# Hunting for a particular ionisation energy among films with (110) faces

The task is to find, among 8 films with (110) faces, one with an ionisation energy of 5.713 eV, give or take 0.050 eV. Candidates are calculated one by one with AM05 in SIESTA 5.4.2. Each structure had first been relaxed with PBE, a separate method from that used for the calculations themselves. Previous calculations supply the band gap of all the candidates, gathered in the table below.

```
candidate     crystal structure             film  band gap (eV)
MgO(110)            zinc blende            4.9 Å            2.5
SiO2(110)                   I-4           12.5 Å            3.9
InCuSe2(110)              I-42d            4.2 Å            1.4
GaAgSe2(110)              I-42d            6.4 Å            1.6
Ge(110)                 diamond  4.1 Å, H-capped            1.9
GePb(110)           zinc blende            4.6 Å            0.4
ZnSe(110)           zinc blende            8.1 Å            2.1
GeSn(110)           zinc blende  6.6 Å, H-capped            1.0
```

Among films with (110) faces, a larger band gap has usually gone hand in hand with a higher ionisation energy. That pattern steers the search.

First up is GePb(110): its ionisation energy comes out at 4.225 eV. The last result is too low. Going to a larger band gap means GaAgSe2(110), with 1.6 eV, and its result is 5.722 eV. That settles it: this is the crystal that meets the target of 5.713 eV.